The in-plane stress of Ti2Ta2NbCo5 (P4/mmm) was calculated with VASP 6.6.1 at the PBEsol level for several values of the biaxial strain in the (110) plane, until a value of 2.0 GPa was reached within 0.6 GPa. No runs are possible at settings other than -3, -1.5, +1.5 and +3 %.

At −1.5 %, a value of −3.1 GPa was obtained. The value obtained so far was too low. Since more stretching needs more tensile stress, the search moved to +1.5 %, which gave 2.3 GPa. This result agrees with the target within the tolerance, so that no further runs were required.